We have 10 crystals that contain oxygen and want one with a volume per atom of 13.95 Å³, allowing 0.20 Å³. Calculations with SevenNet-0 in SevenNet are made for one candidate at a time. The table below lists the mean atomic mass of each candidate, which is already known.

| candidate | mean atomic mass (u) |
|---|---|
| SrSc2HfO6 (Imm2) | 45.20 |
| WSnO5 (Amm2) | 54.65 |
| Ti4CO (I4_1md) | 36.58 |
| Y2Hf2O7 (Fd-3m) | 58.80 |
| BaSnO3 (cubic perovskite) | 60.81 |
| Cs2AgAuO2 (C2/m) | 100.44 |
| Cs2LuTa2O8 (P4/mmm) | 71.59 |
| SrHf2Si6PbO18 (P312) | 39.58 |
| Li2TaNbO6 (C2/m) | 38.37 |
| NaNbO2 (P6_3/mmc) | 36.97 |

A useful guide comes from earlier results for crystals that contain oxygen. Those with a higher mean atomic mass mostly have a larger volume per atom, so we pick candidates with this in mind.

Starting with Cs2AgAuO2, we obtain 31.85 Å³. The value lies above the target. Moving to a lower mean atomic mass, we calculate SrHf2Si6PbO18, whose mean atomic mass is 39.58 u, and get 14.03 Å³. That is close enough to the target of 13.95 Å³, so this crystal is our answer.